The density of MgO (rock salt) depends on the biaxial strain in the (110) plane. The setting at which it reaches 3.514 g/cm³, within 0.008 g/cm³, is located here by calculations with PBEsol in Quantum ESPRESSO. Calculations can be performed only at the following settings: -1, 0, +1 and +2 %.

Starting at 0 %, one obtains 3.571 g/cm³.
The value obtained so far is too high. Since stretching a crystal usually lowers its density, the next run is made at +2 %, which gives 3.458 g/cm³.
On a linear estimate from the preceding two runs, the target should be met near +1.0 %. The next run is at +1 %, the nearest setting available, and gives 3.515 g/cm³.
This result agrees with the target of 3.514 g/cm³ within the tolerance, and the search ends after three runs.